### Search over biaxial strain in the (0001) plane for a chosen minimum direct gap of Ti4NiPt3Ge4 (R3m)

The task is to find the biaxial strain in the (0001) plane at which the minimum direct gap of Ti4NiPt3Ge4 (R3m) reaches 1.339 eV, within 0.002 eV. Each run is an r2SCAN calculation in VASP. The set of permitted settings is limited to -1.5, 0, +1.5 and +3 %.

At +3 %, the first run yields 1.167 eV.

Only settings on one side of the first run remain, since that run sat at the end of the range and fell below the target. Running 0 % gives 1.339 eV.

This value is close enough to the target, and the search stops here.